The question: at which share of Te replaced by S does the band gap of WTe2 (single layer) reach 1.438 eV, within 0.040 eV? Calculations with PBEsol in GPAW answer it. Runs are available only at 0, 33.3, 66.7, 83.3 and 100 %.

The starting point is 100 %. There the value is 1.939 eV. The first run used an extreme setting. Its value is too high. Only settings on one side remain. The next run uses 66.7 %. It gives 1.533 eV. Right direction, not yet far enough. The run at 33.3 % yields 1.321 eV. The target of 1.438 eV is bracketed by 33.3 % and 66.7 %. There is no setting between these two. Neither result is within the tolerance. We report 66.7 % as closest, with 1.533 eV. A straight line between the two results hits the target at roughly 52 %.